## Searching among crystals that contain zirconium for a target formation energy

This section seeks, among 10 crystals that contain zirconium, one whose formation energy is -0.4503 eV/atom within 0.1000 eV/atom. Each candidate is calculated in turn with r2SCAN in VASP 6.6.1. Values of the mean nearest-neighbour distance, known from earlier calculations, are collected below for all candidates.

| candidate | structure | mean nearest-neighbour distance (Å) |
|---|---|---|
| BaZrHfPbO6 | I-4 | 2.21 |
| Zr3NbW2N6 | Cm | 2.21 |
| Ca2ZrRuO6 | P4/mmm | 2.14 |
| ZrV5CN5 | P3m1 | 2.07 |
| ZrW2N3 | Immm | 2.16 |
| ZrGeO4 | P2_1/c | 1.92 |
| ZrNiSi2 | Pmc2_1 | 2.44 |
| ZrTiW2N4 | I-4m2 | 2.15 |
| Zr2HfSiO8 | C222 | 1.91 |
| ZrGe2O6 | C222 | 1.77 |

Within crystals that contain zirconium, earlier results show that the formation energy is mostly higher where the mean nearest-neighbour distance is larger. This tendency guides the selection.

A first calculation for ZrTiW2N4 yields -0.8895 eV/atom. Next comes BaZrHfPbO6, chosen for its larger mean nearest-neighbour distance of 2.21 Å because the last result was too low, and it yields -3.2455 eV/atom. Contrary to expectation, the value for BaZrHfPbO6 moves away from the target. Clearly mean nearest-neighbour distance is not the only factor, and the search continues. Since the value is too low, a crystal with a larger mean nearest-neighbour distance is chosen next. This is ZrNiSi2, with 2.44 Å, and it gives -0.4010 eV/atom. This crystal is therefore the one that was sought.